The question addressed here is the share of Sb replaced by Se needed for the distance to the site's neighbours of GaInSb2 (C2) to reach 2.7348 Å within 0.0030 Å. It is answered by PBEsol calculations run in the unnamed code. Calculations are available only at 0, 5.56, 8.33 and 16.67 %.

The search starts at 8.33 %, where the result is 2.6930 Å. The result lies below the target. To find out which way to move, a second run is made at 16.67 %, giving 2.6804 Å. Reversing the direction of the last step, the next run at 5.56 % gives 2.6961 Å. The last step went in the right direction but not far enough, so the next run is made further on, at 0 %. It gives 2.7368 Å. This lies within the tolerance, and the search ends after four runs.

The table below lists all runs described above in the order in which they were carried out.

\begin{tabular}{lr}
\hline
share replaced (\%) & mean distance to neighbours (Å) \\
\hline
8.33 & 2.6930 \\
16.67 & 2.6804 \\
5.56 & 2.6961 \\
0 & 2.7368 \\
\hline
\end{tabular}